The Fermi velocity of 12 crystals that contain calcium is to be calculated with LDA in GPAW, one candidate at a time, until one meets 5.99 ×10⁵ m/s within 0.10 ×10⁵ m/s. Before these calculations, the structures had been relaxed with PBEsol. The mean atomic mass is already known for every candidate and is listed in the table below.

```
candidate          mean atomic mass (u)
Ca2CoAg (P4/mmm)                   61.7
CaSi2 (R-3m)                       32.1
CaLiTl2 (F-43m)                   113.9
NaCaO2 (P4/mmm)                    23.8
CaLiSn2 (F-43m)                    71.1
CaLiIn2 (F-43m)                    69.2
Ca2N (R-3m)                        31.4
CaLiGa2 (F-43m)                    46.6
CaSi2 (CdI2 type)                  32.1
Ca2P (R-3m)                        37.0
CaCd (R-3m)                        76.2
CaLiPb2 (F-43m)                   115.4
```

For crystals that contain calcium, earlier results indicate that the Fermi velocity is mostly higher where the mean atomic mass is higher, and the search made use of this.

The search starts with CaLiPb2, for which the Fermi velocity is 6.11 ×10⁵ m/s.

Since the result lies above the target, we turn to a crystal with a lower mean atomic mass, namely CaLiTl2 (113.9 u), which yields 5.95 ×10⁵ m/s.

That places it within the tolerance, and the search concludes after two runs.